Using GPAW with GLLB-SC, we calculate the band gap of 14 crystals that contain cadmium one at a time, until one reaches 1.2 eV within 0.1 eV. Before these calculations, the crystal structures were relaxed with rev-vdW-DF2.

The table below lists the mean atomic mass of each candidate, which is already known.

```
candidate  structure  mean atomic mass (u)
Mg5CdS6         Cmm2                 35.52
ZnCd2F6         Immm                 44.91
CdMoTeO6     P-42_1m                 47.99
CdBi4Te7       P-3m1                153.46
ZnCdBr4         P2/m                 82.90
CdPbO2          P4mm                 87.90
CdSnI2Br2       C2/m                107.45
CdPbBr4         P2/m                106.54
CdSnCl4         C2/m                 62.15
CdSnBr4         C2/m                 91.79
Cd3SnBr8       P-6m2                 91.26
CdGe2I6        P-3m1                113.23
CdPbTe2       Pmn2_1                143.70
CdGeO2          Pnma                 54.26
```

For crystals that contain cadmium, earlier results mostly pair a higher mean atomic mass with a smaller band gap. Candidates are picked with this in mind.

First up is CdSnBr4: 3.5 eV. Too high. Moving to a higher mean atomic mass, we try CdPbTe2 (143.70 u) and get 1.2 eV. After two runs, CdPbTe2 gives 1.2 eV, which meets the target of 1.2 eV.